## Selection of crystals of three elements by bulk modulus

PET-OMAD-S calculations in UPET 0.3.1 are used to find, among 11 crystals of three elements, one with a bulk modulus of 71 GPa. A result within 9 GPa counts as a match. Candidates are calculated one by one.

For each candidate, the mean nearest-neighbour distance is known from earlier calculations. The values follow.

```
candidate,structure,mean nearest-neighbour distance (Å)
Zr3Hf4N7,R-3m,2.24
Li4I3Br,Pm-3m,2.90
Si7SnC8,R3m,1.90
TaNbB2,Amm2,2.14
Nb6B3C,Amm2,2.19
MgCdSe2,R-3m,2.76
SnPb4Te5,I4/mmm,3.19
Zn3CdS4,P3m1,2.34
SrMgSi,P4/nmm,2.94
VW2N3,R32,2.13
AlBP2,P-4m2,2.11
```

Among crystals of three elements, those with a larger mean nearest-neighbour distance mostly have a lower bulk modulus. The search uses this as a guide.

The first run is for Zr3Hf4N7. Its bulk modulus is 254 GPa.

Too high. SrMgSi is chosen next for its larger mean nearest-neighbour distance of 2.94 Å. The result is 42 GPa.

By a straight line through the last two results, the target lies at a mean nearest-neighbour distance of about 2.84 Å. Among those not yet calculated, Li4I3Br is closest, with 2.90 Å. Its result is 23 GPa.

The result for Li4I3Br moved away from the target, against the rule of thumb. The mean nearest-neighbour distance is not all that counts. Since the result is too low, the next candidate has a smaller mean nearest-neighbour distance. It is MgCdSe2, whose mean nearest-neighbour distance is 2.76 Å. The calculation gives 66 GPa.

This crystal is the one sought. The search ends.